NaLiTe2 (P6_3/mmc): setting the density by biaxial strain in the (0001) plane

At which biaxial strain in the (0001) plane does the density of NaLiTe2 (P6_3/mmc) reach 4.259 g/cm³, within 0.010 g/cm³? Calculations with MACE-MPA-0 in MACE 0.3.16 answer this. At settings other than -1.5, -0.75, 0, +0.75 and +1.5 %, no runs can be done.

First run: 0 %, giving 4.146 g/cm³. Next is −1.5 %, chosen because stretching a crystal usually lowers its density and the value so far is too low. It gives 4.253 g/cm³. This falls within the tolerance, so the search for 4.259 g/cm³ ends with two runs.